The aim is the biaxial strain in the (0001) plane at which LiAlS2 (P3m1) has a minimum direct gap of 1.178 eV (tolerance 0.020 eV). Runs were done with WC in SIESTA. There are no runs outside -3, -1.5, 0, +1.5 and +3 %, so intermediate settings cannot be checked.

First run, at 0 %: 1.421 eV.

The value is above target. To find the direction, a second run at -1.5 % gives 1.532 eV.

The last two runs, joined by a straight line, reach the target at roughly +3.3 %. At +3 %, the nearest possible setting, the result is 1.177 eV.

That is close enough to 1.178 eV to be within the tolerance, so no further runs are needed.